At which biaxial strain in the (001) plane does the density of YSc4In3N8 (Pm) reach 6.027 g/cm³, within 0.010 g/cm³? Answered by r2SCAN calculations in VASP 6.6.1. Only -1.6, -0.8, 0, +0.8 and +1.6 % are available as settings.

Start at 0 %, giving 6.103 g/cm³.
Stretching a crystal usually lowers its density. With the value too high, this points to +0.8 %, which gives 6.031 g/cm³.
This is within tolerance, and the search ends after two runs.